### Search among crystals that contain silicon for a target band gap

The question is which of 15 crystals that contain silicon has a band gap of 4.9 eV, within 0.3 eV. The band gap is calculated for one candidate at a time with G0W0@PBE in VASP 6.6.1. The calculations were done on structures that had previously been relaxed with r2SCAN. Already available for all candidates is the mean atomic mass, as listed below.

```
candidate	mean atomic mass (u)
Zr3SiO8 (P2/m)	35.81
Si3GeO8 (C2)	23.74
Si3Sn (R3m)	50.74
Si3GeO8 (C2/m)	23.74
Si3Ge (P3m1)	39.22
SiGe (P-3m1)	50.36
SiO2 (Fd-3m)	20.03
TiSiC2 (P3m1)	24.99
SiSn (zinc blende)	73.40
SiGeO4 (Cmmm)	27.45
Zr2HfSiO8 (Pm)	43.08
ZnCdSi2O6 (R3)	33.00
Si3SnO8 (C2/m)	27.58
MgSiAs2O8 (Amm2)	27.52
Si2Sn2Se7S (P1)	73.20
```

Previous calculations on crystals that contain silicon mostly show a smaller band gap for those with a higher mean atomic mass. The search was guided accordingly. For SiGe, the first candidate, a band gap of 0.6 eV is calculated. Since the value is too low, a lower mean atomic mass is looked for. Si3GeO8 (C2) (23.74 u) is chosen and gives 8.2 eV. The linear estimate from the last two results is a mean atomic mass of about 35.30 u. The remaining candidate nearest to that is Zr3SiO8, at 35.81 u, and it gave 4.3 eV. Following a straight line through the last two results, a mean atomic mass of about 33.95 u should fit. ZnCdSi2O6, with 33.00 u, is the nearest remaining and gives 4.9 eV. This crystal matches the target of 4.9 eV within the tolerance and is taken as the result of the search.